Which of 13 crystals that contain zinc has a minimum direct gap of 0.95 eV, within 0.10 eV? To find out, the minimum direct gap is calculated with rSCAN in GPAW for one candidate at a time. The crystal structures had been relaxed beforehand with PBE.

For every candidate the mean atomic mass is known in advance. The values are given below.

```
candidate      structure  mean atomic mass (u)
ZnS          zinc blende                 48.72
MgZnSeS              R3m                 50.18
Cs2Zn3SeN2        P6/mmm                 71.12
ZnHgSeS              R3m                 94.25
Zn2TeSe            P-4m2                 84.33
MgZnAl4O8          F-43m                 23.26
Mg3ZnHg2Te6         P3m1                108.76
MgZnO2              R-3m                 30.42
Mg3ZnHg2Se6         P3m1                 84.44
Mg3ZnHg2S6          P3m1                 60.99
Zn2In2O5        P6_3/mmc                 48.93
ZnCd3Te2Se2           Cm                101.97
ZnIn4SiN6             Cm                 53.07
```

Earlier results for crystals that contain zinc show that those with a higher mean atomic mass mostly have a smaller minimum direct gap. This trend guides the choice of candidates. The search starts with MgZnO2. Its minimum direct gap is 3.44 eV. Since the value exceeds the target, the search moves to Mg3ZnHg2Se6, whose mean atomic mass of 84.44 u is higher. Its result is 0.90 eV. The crystal sought is therefore this one, found within the tolerance of the target after two runs.